For CdS (zinc blende), the biaxial strain in the (110) plane is to be found at which the density equals 4.884 g/cm³ within 0.005 g/cm³. To this end, a series of calculations is performed in VASP with LDA. Runs were possible at 0, +0.75, +1.5 and +2.25 % only, and the discussion below is confined to these settings.

At 0 %, the initial calculation yields a value of 4.986 g/cm³. At +1.5 %, the calculation gives 4.917 g/cm³. This setting was selected because the preceding value was too high and because stretching a crystal usually lowers its density. A straight line through the last two results reaches the target at about +2.22 %. The nearest available setting is +2.25 %, which gives 4.881 g/cm³. With this result, the target of 4.884 g/cm³ is met within the tolerance, and the search concludes after three runs.

The runs described above are collected in the table below, in the order in which they were carried out.

```
strain (%)  density (g/cm³)
0                     4.986
1.5                   4.917
2.25                  4.881
```